Search over 11 crystals of three elements for a Debye temperature of 516.72 K within 30.00 K. Method: r2SCAN in VASP, one candidate per run. Earlier calculations give the volume per atom of each candidate:

```
candidate                  volume per atom (Å³)
KTlCl2 (P-3m1)                            32.13
CsMnF3 (cubic perovskite)                 16.15
Ge2SiN4 (spinel)                           9.36
Al10WMo (P312)                            15.08
B3P2N (P3m1)                               9.79
KMnF3 (cubic perovskite)                  14.65
BaSnO3 (R-3)                              16.22
GaIn3N4 (Pm-3m)                           11.99
Cd4Se3S (P-43m)                           28.01
PtRhSi (half-Heusler)                     14.82
TlAgTe (Pnma)                             28.49
```

The choice is guided by earlier results for crystals of three elements: a larger volume per atom mostly means a lower Debye temperature.

The first candidate is PtRhSi, with a Debye temperature of 359.17 K. Too low. Next is GaIn3N4, whose volume per atom is smaller (11.99 Å³). Result: 536.75 K. This matches 516.72 K within the tolerance, so this crystal is the one looked for.